Which of 14 crystals of three elements has a maximum zone-centre phonon frequency without LO shift of 276.0 cm⁻¹, within 20.0 cm⁻¹? The maximum zone-centre phonon frequency without LO shift is calculated for one candidate at a time, with AM05 in SIESTA.

Each candidate has a known mean nearest-neighbour distance. These values come from earlier calculations and are listed below.

```
candidate         structure  mean nearest-neighbour distance (Å)
ZnSnO3               I4/mcm                               2.0764
NbAlO4                 Pnc2                               1.8912
NbNiSi         half-Heusler                               2.4305
PbClF                P4/nmm                               2.7286
TiSnO4                 Cmmm                               1.9841
Li2CS3             P6_3/mcm                               2.0354
LiPtSi         half-Heusler                               2.4672
LaAl3Hg                I4mm                               2.7380
MgZnSe2              P6_3mc                               2.5067
Cu2PbS2              I4/mmm                               2.5322
LiGa2Pd             Heusler                               2.6418
AgInTe2               I-42d                               2.7948
Ca3ZnF8                Cmmm                               2.2622
BaTiO3     cubic perovskite                               2.1549
```

The choice is guided by earlier results. In crystals of three elements, a larger mean nearest-neighbour distance mostly comes with a lower maximum zone-centre phonon frequency without LO shift.

First up: NbNiSi, with a maximum zone-centre phonon frequency without LO shift of 315.2 cm⁻¹.

Above target, so the search turns to a larger mean nearest-neighbour distance. LiPtSi has 2.4672 Å and gives 435.4 cm⁻¹.

The result for LiPtSi moved away from the target. The rule of thumb failed here. Mean nearest-neighbour distance is not all that counts. The search goes on. Since the result is too high, the next candidate has a larger mean nearest-neighbour distance. For LiGa2Pd (2.6418 Å), we obtain 391.7 cm⁻¹.

Too high. We move to a larger mean nearest-neighbour distance and pick AgInTe2 (2.7948 Å). The result is 165.2 cm⁻¹.

Draw a straight line through the last two results. It reaches the target near a mean nearest-neighbour distance of 2.7200 Å. The closest remaining candidate is PbClF (2.7286 Å), which gives 283.7 cm⁻¹.

That is close enough to 276.0 cm⁻¹. The search ends after five runs.